## Results of the volume per atom search over crystals of space group Cm

Here is the search for a volume per atom of 11.92 Å³, within 0.70 Å³, among 13 crystals of space group Cm. Each candidate was calculated in turn with MACE-MPA-0 in MACE. Each candidate's mean atomic mass was known in advance:

| candidate | mean atomic mass (u) |
|---|---|
| La3Al3N2O6 | 44.4 |
| GaIn5AsN5 | 65.7 |
| Al2Ni3Sb2 | 67.7 |
| ScAl4Ga3N8 | 29.6 |
| Si8GeSnPb2 | 69.2 |
| Ga3InSb3P | 90.0 |
| MnFe5Ge2Sn2 | 71.7 |
| Ga3In2Sb2As3 | 90.7 |
| Cd4HgTe3S2 | 109.7 |
| AlGa2PN2 | 37.6 |
| MgBeO2 | 16.3 |
| AlGa2Sb3As4P2 | 74.4 |
| Ta3Nb2P5 | 88.4 |

The guide here was a trend from earlier results for crystals of space group Cm, in which a higher mean atomic mass mostly comes with a larger volume per atom. Starting with GaIn5AsN5, I got a volume per atom of 17.08 Å³. That is too high, so the next candidate needed a lower mean atomic mass: La3Al3N2O6, with 44.4 u. It gave 15.38 Å³. Too high, so I picked ScAl4Ga3N8, whose mean atomic mass of 29.6 u is lower. Its result was 11.51 Å³. That matches the target of 11.92 Å³, so the search among the crystals ended here after three runs.